# Screening crystals of space group F-43m that contain hydrogen for a target volume per atom

The target was a volume per atom of 11.4 Å³, within 0.5 Å³, and the candidates were 10 crystals of space group F-43m that contain hydrogen. I calculated them one at a time with PBE in VASP 6.6.1. I already had the mean atomic mass for all candidates:

<table>
<tr><th>candidate</th><th>mean atomic mass (u)</th></tr>
<tr><td>DyGaH4</td><td>39.4</td></tr>
<tr><td>RhH6</td><td>15.6</td></tr>
<tr><td>Rh8H</td><td>91.6</td></tr>
<tr><td>SnH2</td><td>40.2</td></tr>
<tr><td>Ti4HBr</td><td>45.4</td></tr>
<tr><td>ZrHCl4</td><td>39.0</td></tr>
<tr><td>HgPbH4</td><td>68.6</td></tr>
<tr><td>SnH5</td><td>20.6</td></tr>
<tr><td>LiScBH4</td><td>9.5</td></tr>
<tr><td>TaH4</td><td>37.0</td></tr>
</table>

I relied on a trend seen in earlier results for crystals of space group F-43m that contain hydrogen: a higher mean atomic mass mostly came with a larger volume per atom.

1. The search began with HgPbH4, for which I got 13.1 Å³.
2. Too high, so I moved to a lower mean atomic mass and tried Ti4HBr, whose mean atomic mass is 45.4 u. The result was 18.6 Å³.
3. The step to Ti4HBr led away from the target, against expectation, so the mean atomic mass did not tell the whole story. The search continued. Since the value was too high, I went for LiScBH4, with a lower mean atomic mass of 9.5 u. It came out at 11.2 Å³.

That was within the tolerance of the target, so this crystal was the one I was looking for.